To find the biaxial strain in the (110) plane at which MnAl2Co (P4/mmm) attains a density of states near the Fermi level of 0.629 states/eV per atom, within 0.002 states/eV per atom, we performed a series of PBEsol calculations with the unnamed plane-wave code. Since runs are possible only at -2.4, -1.2, 0, +1.2 and +2.4 %, the answer is restricted to these values.

The search started from 0 %, which gives a value of 0.650 states/eV per atom. Being too high, this result called for a second run to establish the direction of change. At +1.2 %, we obtain 0.685 states/eV per atom. Drawing a straight line through the last two points suggests that the target is reached at roughly -0.7 %. At the nearest available setting, -1.2 %, the calculation yields 0.628 states/eV per atom. The result is thus within the tolerance, and the search concluded after three runs in total.